This entry records a search over pressure for Ge4TeSe3 (R3m). The target is a lattice parameter a of 7.833 Å, within 0.010 Å, and each run is a PBEsol calculation in VASP 6.6.1. The available runs cover 0, 2, 4 and 8 GPa and nothing in between.

At 0 GPa the result is 7.976 Å.

With the value too high, I used what is known from physics: pressure usually shortens the lattice parameters. That pointed me to 4 GPa, and the run gave 7.837 Å.

This lies close enough to the target of 7.833 Å, and I stopped after two runs.